## Determination of the biaxial strain in the (001) plane yielding a specified minimum direct gap for Ba2ZrPbO6 (Fm-3m)

Calculations with PBEsol in SIESTA were used to find the biaxial strain in the (001) plane at which Ba2ZrPbO6 (Fm-3m) attains a minimum direct gap of 2.02 eV, within 0.02 eV. Only the values -3, -2, -1 and 0 % can be sampled in the calculations.

The first run, at −3 %, gave 2.49 eV. Since the first run, at the outermost setting, gave too high a value, only one direction was left open. Accordingly, −2 % was examined next, and 2.33 eV was obtained. A linear estimate from the last two runs places the target near −0.1 %. The run was made at 0 %, the closest setting available, and gave 2.02 eV. The value agrees with the target of 2.02 eV within the tolerance, and the search was therefore stopped after three runs.